The question for Zn2SiSnO6 (R3) is at which biaxial strain in the (11-20) plane its mean nearest-neighbour distance reaches 1.870 Å, within 0.001 Å. We answer it with PBEsol calculations in VASP. Keep in mind that the calculations can only be done at 0, +1, +2 and +3 %.

At 0 %, the first result is 1.867 Å.

So far the result is too low. We know that stretching a crystal usually moves its atoms apart, so that points to +1 % as the next setting. It gives 1.870 Å. That result is within the tolerance, which wraps up the search after two runs.